Target: a strain normal to the plane of 0.861 % ± 0.200 % for SiGe3O8 (R-3). Setting varied: biaxial strain in the (0001) plane. Method: SevenNet-l3i5, run in SevenNet. Only the settings -2.4, -1.2, +1.2 and +2.4 % are available for runs.

A first run at +1.2 % yields -0.789 %. -2.4 % is chosen next, because the value is too low and a crystal that is stretched in a plane usually gets thinner across it. It gives 1.716 %.

Drawing a straight line through the last two results puts the target near -1.2 %. The run at -1.2 %, the nearest setting, gives 0.836 %. This matches the target of 0.861 % within the tolerance, so the search ends after three runs.